Adjustment of biaxial strain in the (001) plane for a prescribed in-plane stress of Zn3CdTe2S2 (P-4m2)

The biaxial strain in the (001) plane at which the in-plane stress of Zn3CdTe2S2 (P-4m2) comes to -1.04 GPa, within 0.10 GPa, is sought. Calculations were performed with PBE in Quantum ESPRESSO. No settings other than -1.6, -0.8, +0.8 and +1.6 % were considered in the calculations.

First, a run at +1.6 % is performed, giving 0.98 GPa. The next run used -0.8 %, which gave -0.60 GPa. This setting was chosen on the side indicated by physics, since more stretching needs more tensile stress and the preceding value was too high. A straight line through the last two runs reaches the target at about -1.47 %. The nearest available setting is -1.6 %, which gives -1.07 GPa. This value lies within the tolerance, so the search was concluded after three runs.